### Finding a crystal with a chosen effective hole mass among crystals that contain tantalum

I want to find, among 9 crystals that contain tantalum, one with an effective hole mass of 1.8 mₑ, within 0.1 mₑ. I compute the candidates one after another with LDA in VASP 6.6.1.

Known values of the band gap, from earlier calculations, for each candidate:

| candidate | structure | band gap (eV) |
|---|---|---|
| TaPb2BiO6 | I4/m | 1.149 |
| YTaO4 | I-4m2 | 2.533 |
| TaSn2BiO6 | R-3 | 1.841 |
| Ta2O5 | Cmmm | 2.073 |
| Ba2TaBiO6 | I4/m | 2.521 |
| ScTaO4 | I-4m2 | 2.632 |
| LaTaO4 | P2_1/c | 3.401 |
| LuTaO4 | I-4m2 | 2.632 |
| Ca2TaSbO6 | I4/m | 1.367 |

Earlier results for crystals that contain tantalum show that those with a larger band gap mostly have a larger effective hole mass. I use this to guide the choice of the next candidate.

For the first candidate, TaSn2BiO6, the result is 0.6 mₑ. The last value is too low. I continue with ScTaO4, whose band gap of 2.632 eV is larger, and get 1.6 mₑ. Since the result falls short of the target, I choose LaTaO4, with a larger band gap of 3.401 eV. It yields 1.8 mₑ. This crystal is the one I was looking for, so the search ends here.